**A search of crystals that contain oxygen for a chosen minimum direct gap**

The aim is to identify, among 13 crystals that contain oxygen, a crystal with a minimum direct gap of 5.8 eV within 0.2 eV, calculating the minimum direct gap of one candidate after another with HSE06+D3(BJ)-ATM in the unnamed plane-wave code. The crystal structures used here had been relaxed beforehand with PBEsol.

The candidates are listed below together with their known mean atomic mass.

| candidate | structure | mean atomic mass (u) |
|---|---|---|
| GaInCu2O4 | P-3m1 | 47 |
| Sr2TiSnO6 | P4/mmm | 44 |
| In3Ag5O4 | Cm | 79 |
| In2O3 | Pbcn | 56 |
| Nb2Hg2O7 | Fd-3m | 64 |
| SrTiAl2O6 | P4/mmm | 29 |
| ZrSiO4 | I4_1/amd | 31 |
| SiGeN2O | Cc | 29 |
| TiSiO4 | C2 | 23 |
| SiSnN2O | Cc | 38 |
| ScGaCu2O4 | P-3m1 | 38 |
| Ba2TaBiO6 | R-3 | 76 |
| LuYO3 | R-3c | 62 |

Among crystals that contain oxygen, a higher mean atomic mass has generally gone together with a smaller minimum direct gap in earlier results, which helps to decide which candidate to try.

The search opens with SiSnN2O, for which the result is 3.9 eV. The value is too low, which points to a lower mean atomic mass. The next choice, TiSiO4 at 23 u, yields 5.7 eV. This result lies within the tolerance, and the crystal is the one sought.